Which share of Se replaced by Te yields the wanted mean nearest-neighbour distance in WMoSe4 (single layer)

The goal is the share of Se replaced by Te at which WMoSe4 (single layer) has a mean nearest-neighbour distance of 2.714 Å, to within 0.009 Å. Each run uses MACE-MPA-0+D3(BJ) in MACE 0.3.16. The available settings are 0, 25, 50, 75 and 100 %. No others can be computed.

The first setting tried is 50 %. It yields 2.597 Å.

The value is too low, and one point gives no direction. A second run at 75 % gives 2.624 Å.

The value is still short of the target, though moving the right way. The next run, at 100 %, gives 2.712 Å.

The target is 2.714 Å, and this result lies within the tolerance. We stop here.